The aim of this search is to find the pressure at which the mean nearest-neighbour distance of OsTcO6 (P4/mmm) reaches 1.8398 Å, within 0.0020 Å. Each setting is checked by a calculation with PBEsol in VASP. Calculations are limited to a fixed set of settings, namely 0, 4, 8 and 16 GPa.

At 0 GPa, the starting point, the result is 1.8589 Å.

The value obtained so far is too high. Because pressure usually brings the atoms closer together, the search moves to 8 GPa, which gives 1.8391 Å.

This meets the target within the allowed tolerance, and the search ends with two runs in total.